**Search over biaxial strain in the (11-20) plane for a target mean nearest-neighbour distance in ZrN (NiAs type)**

This section follows a search for the biaxial strain in the (11-20) plane that brings the mean nearest-neighbour distance of ZrN (NiAs type) to 2.2390 Å, with a tolerance of 0.0020 Å, based on LDA runs in SIESTA 5.4.2. Runs are available at -1.5, -1, -0.5 and 0 % and at no other settings, which means the setting in question can only be one of these.

The search begins at 0 %, where the result is 2.2685 Å. It is known that stretching a crystal usually moves its atoms apart. With the current value too high, this pointed the search toward -1 %, and the run there gave 2.2458 Å. A straight line through the last two runs reaches the target at about -1.30 %, so the nearest available setting, -1.5 %, is taken next and gives 2.2346 Å. Here the search stops short of success: the target 2.2390 Å lies between the results for -1.5 % and -1 %, with no setting in between, and neither result is within the tolerance. The closer one is -1.5 %, at 2.2346 Å, and linear interpolation suggests about -1.30 %.

Each run mentioned above appears in the table that follows, listed in the sequence in which it was made.

```
strain (%)	mean nearest-neighbour distance (Å)
0	2.2685
-1	2.2458
-1.5	2.2346
```